Target band gap of NaLiS2 (P3m1): determination of the biaxial strain in the (0001) plane

At which biaxial strain in the (0001) plane does the band gap of NaLiS2 (P3m1) reach 1.22 eV, within 0.01 eV? Calculations with PBE+D3(BJ) in VASP 6.6.1 answer this. The structures used here are those relaxed with PBEsol. The accessible settings are limited to -1.5, -0.75, 0, +0.75 and +1.5 %.

A first run at +1.5 % yields 1.30 eV. Since the first run, at an extreme setting, came out too high, only the settings on one side remain. Setting 0 % follows and gives 1.22 eV. The target 1.22 eV is met within the tolerance, which ends the search after two runs.